This search covers 13 crystals that contain zinc. It seeks an effective electron mass of 0.114 mₑ (tolerance 0.010 mₑ) and calculates it with r2SCAN in VASP 6.6.1 for one candidate at a time. For each candidate, the minimum direct gap from earlier calculations is as follows.

```
candidate          minimum direct gap (eV)
Zn2Cd3Se2S3 (Cm)                     1.520
MgZnCd3Te5 (R3m)                     1.354
ZnCd6Te6Se (Cm)                      1.108
Zn5Cd3S8 (P3m1)                      1.705
MgZnHgTe3 (Cm)                       1.249
Zn5HgTe6 (Cm)                        1.297
Mg2ZnCdO4 (Pm)                       1.628
ZnPb2O3 (C2/m)                       2.319
Zn5TeSeS3 (Imm2)                     1.682
Zn6SeS5 (P3m1)                       2.228
Zn3HgTe4 (P3m1)                      0.819
ZnCdSi4O10 (Amm2)                    3.983
Mg5Zn2Se7 (Immm)                     1.042
```

Earlier results show a pattern for crystals that contain zinc. Those with a larger minimum direct gap mostly also have a larger effective electron mass, which guides the next pick.

Zn5Cd3S8 is run first and yields 0.211 mₑ.

Too high, so next is Zn5HgTe6, with its smaller minimum direct gap (1.297 eV). It comes out at 0.093 mₑ.

Joining the last two results by a straight line points to a minimum direct gap of about 1.370 eV. Among the rest, MgZnCd3Te5, at 1.354 eV, is closest. Its result is 0.121 mₑ.

This crystal is the one looked for, found after three runs.